The aim was to find the pressure at which the minimum direct gap of Si7Ge (Cmm2) reached 0.511 eV, within 0.007 eV. This was determined by calculations with PBE in CP2K. Runs were possible only at the following settings: 0, 1.5, 3 and 4.5 GPa.

Starting at 0 GPa, the calculation gave a value of 0.551 eV. Because the opening run sat at an extreme of the range and its result exceeded the target, the search continued from the one side left open. Setting 3 GPa was tried next and yielded 0.461 eV. A straight line through the last two results reached the target at about 1.3 GPa. The nearest available setting was 1.5 GPa, which gave 0.509 eV. This value satisfied the tolerance set for the target, and the search finished after three runs in total.

The runs were made in the order shown in the table below.

```json
[
  {"pressure (GPa)": 0, "minimum direct gap (eV)": 0.551},
  {"pressure (GPa)": 3, "minimum direct gap (eV)": 0.461},
  {"pressure (GPa)": 1.5, "minimum direct gap (eV)": 0.509}
]
```